I want to find which of 9 crystals of space group C2/m has a longitudinal speed of sound of 5.76 km/s, within 0.20 km/s. I calculate the longitudinal speed of sound for one candidate at a time with PBEsol in VASP. I list the known mean atomic mass of every candidate here:

```
candidate   mean atomic mass (u)
HfGeO4                      52.5
CoSi                        43.5
Ca2Nb2O7                    34.4
Mg3SbAs                     53.9
K2LaLuTe4                  112.8
Na2LiRh3O6                  38.1
Ga2Si2O7                    28.0
K4AgAuAs2                   76.4
NaCo2AgO4                   39.1
```

Previous results for crystals of space group C2/m link a higher mean atomic mass with a lower longitudinal speed of sound in most cases, and I choose the next candidate with that in mind.

1. For Ca2Nb2O7, the first candidate, the result is 6.04 km/s.
2. The result is above the target, so I picked Na2LiRh3O6, with a higher mean atomic mass of 38.1 u. Result: 5.92 km/s.

That matches 5.76 km/s within tolerance, so I have my crystal.